### Dependence of the volume per atom of GaInO3 (Cm) on strain along [010] under uniaxial stress

For GaInO3 (Cm), the strain along [010] under uniaxial stress is adjusted until the calculated volume per atom lies within 0.01 Å³ of 12.11 Å³. All runs use PBEsol in VASP 6.6.1. The set of permitted settings is restricted to -1.5, -0.75, 0, +0.75 and +1.5 %.

Starting at −0.75 %, the result is 11.99 Å³. The setting 0 % is chosen next, since the value so far is too low and stretching a crystal usually gives it more volume. The calculation at 0 % gives 12.03 Å³. From the last two runs a linear estimate gives about +1.50 %, so the next run is at +1.5 %, the nearest setting to it. It returns 12.11 Å³. The tolerance is met, and no further runs are needed. The search took three runs.